**The Fermi velocity of MnGa (P4/mmm) as a function of pressure**

At which pressure does the Fermi velocity of MnGa (P4/mmm) reach 5.22 ×10⁵ m/s, within 0.02 ×10⁵ m/s? We answer this with PBE calculations in Quantum ESPRESSO 7.5. The choice of settings is limited to 0, 3, 6 and 9 GPa.

The first run, at 0 GPa, gives 5.17 ×10⁵ m/s.

The first result, taken at an end of the range, was too low. This leaves only one direction open. Running with 3 GPa gives 5.25 ×10⁵ m/s. The target of 5.22 ×10⁵ m/s falls between the results for 0 GPa and 3 GPa. These are neighbouring settings, and no setting between them is available. Neither result is close enough. The nearest is 3 GPa, with 5.25 ×10⁵ m/s, and a straight line between the two results reaches the target at roughly 1.9 GPa.